### Finding the biaxial strain in the (11-20) plane that gives Ag (hcp) the volume per atom we want

Here we're looking for the biaxial strain in the (11-20) plane that gives Ag (hcp) a volume per atom of 16.860 Å³, within 0.020 Å³. The calculations are done with PBEsol in SIESTA. The runs are limited to -1.5, -0.75, 0, +0.75 and +1.5 %, with nothing in between.

First try: +1.5 %, which gives 17.084 Å³.

So far the result is too high. The physics helps here: stretching a crystal usually gives it more volume. Following that, we pick 0 %, which comes out at 16.854 Å³.

That lands inside the tolerance around the target of 16.860 Å³, so we stop.

Between the runs, exactly 16.860 Å³ would fall at approximately +0.039 %, by interpolation.